### Selecting among films that contain scandium by band gap

The task is to find, among 11 films that contain scandium, a crystal whose band gap is 0.59 eV within 0.10 eV. Each candidate is calculated in turn with PBEsol, using Quantum ESPRESSO. Before the search, the mean nearest-neighbour distance of each candidate is known from previous calculations, as listed below.

\begin{tabular}{lrrr}
\hline
candidate & crystal structure & film & mean nearest-neighbour distance (Å) \\
\hline
Sc3AlN4(010) & P2\_1/m & 7.7 Å & 2.0414 \\
Y2Sc2InN5(010) & Immm & 4.7 Å & 2.2037 \\
LaYSc2O6(010) & Cm & 3.5 Å & 2.0142 \\
Sc2GeTe2Se2(100) & Imm2 & 14.0 Å & 2.6573 \\
Sc2GeTe4(100) & I-4m2 & 8.7 Å & 2.7891 \\
Y2ScInN4(11-20) & R3m & 8.4 Å & 2.2067 \\
Sc2O3(11-20) & R3m & 8.5 Å & 1.9839 \\
YScO3(010) & P2\_1/m & 5.6 Å & 2.0546 \\
ScIrSi3(100) & I4mm & 6.1 Å & 2.4172 \\
Sc2AlGaN4(110) & P4/mmm & 10.8 Å & 2.0830 \\
ScInN2(10-10) & R-3m & 3.7 Å & 2.1246 \\
\hline
\end{tabular}

Earlier results hold a useful trend for films that contain scandium. Their band gaps mostly fall as their mean nearest-neighbour distances rise, so a larger mean nearest-neighbour distance points to a smaller band gap, and this guides the choice.

We start with ScInN2(10-10) and obtain 0.44 eV. The result is too low. With a smaller mean nearest-neighbour distance of 2.0830 Å, Sc2AlGaN4(110) is next and gives 0.44 eV. Below the target: the next choice is Sc3AlN4(010), with a smaller mean nearest-neighbour distance of 2.0414 Å, giving 0.46 eV. Too low, so we move to a smaller mean nearest-neighbour distance. For LaYSc2O6(010), with 2.0142 Å, the result is 2.92 eV. The search ends without a match. From the results so far and the rule that guided the search, the wanted crystal should have a mean nearest-neighbour distance between 2.0142 Å and 2.0414 Å. None of the untried candidates falls in that range. The closest result is that of Sc3AlN4(010), with 0.46 eV.